At which biaxial strain in the (11-20) plane does LaCo5 (P6/mmm) attain a density of 8.785 g/cm³ within 0.010 g/cm³? I address this question with PBEsol in VASP 6.6.1. The settings available to me were -1.2, 0, +1.2 and +2.4 %, and I have no results in between.

The initial run at 0 % gives a value of 8.727 g/cm³.

At this point my result was too low. It is known that stretching a crystal usually lowers its density, so the next setting I chose was −1.2 %, and it yielded 8.791 g/cm³.

The result agrees with 8.785 g/cm³ within the tolerance, which concluded the search. In total I made two runs.

I estimate by interpolation between the runs that 8.785 g/cm³ exactly is reached at about −1.09 %.